For Y2AlSi2 (Immm), the strain along [010] under uniaxial stress giving a volume per atom of 20.12 Å³ within 0.02 Å³ is located with PET-OMAD-S calculations in UPET 0.3.1. Runs are restricted to 0, +1.5, +3 and +4.5 %, and no other settings can be used.

The first run, at 0 %, gives 19.83 Å³. It is known that stretching a crystal usually gives it more volume. With the current value too low, +3 % was therefore chosen next, and 20.12 Å³ was obtained. This is within the tolerance, and the search ends.